## The electron affinity of films that contain sulfur and the selection of a candidate

The search covered 14 films that contain sulfur, and the aim was an electron affinity of 4.165 eV, within 0.100 eV. The electron affinity was obtained for each candidate in turn with PBE in VASP 6.6.1. All structures used here had first been relaxed with LDA. The table below lists the band gap of the candidates, taken from earlier calculations.

```
candidate        crystal structure                   film  band gap (eV)
CdHgSeS(11-20)                P3m1                  6.3 Å           1.57
Pb3TeSeS(11-20)               P3m1                  8.6 Å           1.03
AgGaS2(110)                  I-42d                  7.9 Å           1.81
Zn2GeS4(101)                 I-42m                 14.0 Å           2.57
BeGaAgS3(100)                  P-1                 14.6 Å           0.91
Li2Bi2Se3S(100)               Imm2                 14.0 Å           0.77
Ti3S2O4(001)                     –  9 Å, S at the surface           0.54
MgSnSeS(11-20)                 R3m                  7.8 Å           1.31
MgSnTeS(11-20)                 R3m                 10.1 Å           0.60
Ge5Te4S(010)                    Cm                  8.1 Å           0.59
Ga2S3(100)                    Imm2                 12.6 Å           1.97
NaAlSeS(11-20)                 R3m                  9.0 Å           1.95
MgZn2S3(010)                    Cm                 11.5 Å           2.76
Na2S(110)             antifluorite                 20.3 Å           2.41
```

For films that contain sulfur, earlier work had found that the electron affinity tended to be smaller when the band gap was larger. This served as a guide in choosing candidates. The first crystal calculated was Zn2GeS4(101). Its electron affinity came out at 3.631 eV. Since the result was too low, the search moved to Ga2S3(100), a crystal with a smaller band gap of 1.97 eV. Its value was 4.008 eV. A straight line through the last two results put the target at a band gap of about 1.72 eV. Of the candidates left, AgGaS2(110) came nearest, at 1.81 eV, and it gave 4.105 eV. With this, the crystal in question had been found, and the search concluded.